Finding the pressure that gives Mg2ZnO3 (Pmmm) a prescribed change in volume per atom

For Mg2ZnO3 (Pmmm), the change in volume per atom depends on the pressure. The aim is to find the setting that gives -3.22 % within a tolerance of 0.10 %, and PBEsol calculations in GPAW are used for this. Only a limited set of settings is available for the calculations, namely 1.5, 3, 4.5 and 6 GPa.

First, the calculation is carried out at 4.5 GPa. The result is -2.50 %. As the result lies too high and one run gives no direction, a second calculation is carried out at 3 GPa. It yields -1.70 %. Drawing a straight line through the two most recent results places the target at about 5.8 GPa. The calculation is carried out at 6 GPa, the setting closest to this, giving -3.26 %. This is within the tolerance, and the search is ended.